This search looks for a maximum zone-centre phonon frequency without LO shift of 572.96 cm⁻¹, within 20.00 cm⁻¹, among 12 crystals of four elements. Each candidate is calculated in turn with SevenNet-l3i5+D3(BJ) in SevenNet.

We list the candidates together with their known mean atomic masses.

| candidate | structure | mean atomic mass (u) |
|---|---|---|
| Y6ScInN8 | C2/m | 50 |
| ScGaCu2O4 | C2/m | 38 |
| MgSc2SnO6 | Imm2 | 33 |
| HfCd4SiO8 | P2/m | 56 |
| HfSi2GeO8 | Imm2 | 36 |
| HfTi2Pb3O9 | Cmmm | 69 |
| BaCdSO | R3m | 74 |
| LaAgSeO | P3m1 | 85 |
| ScAl2GaO6 | P-3m1 | 26 |
| CdCu2GeSe4 | I-42m | 79 |
| SrTi2PbO6 | P4mm | 49 |
| YScAl2O6 | I-42m | 28 |

Previous results on crystals of four elements indicate that the maximum zone-centre phonon frequency without LO shift is mostly lower where the mean atomic mass is higher. The search relies on this trend.

YScAl2O6 is calculated first. The result is 782.37 cm⁻¹.

The value lies above the target, so we move to a higher mean atomic mass. Y6ScInN8 has 50 u and gives 562.96 cm⁻¹.

This lies within the tolerance, so this crystal is the one looked for.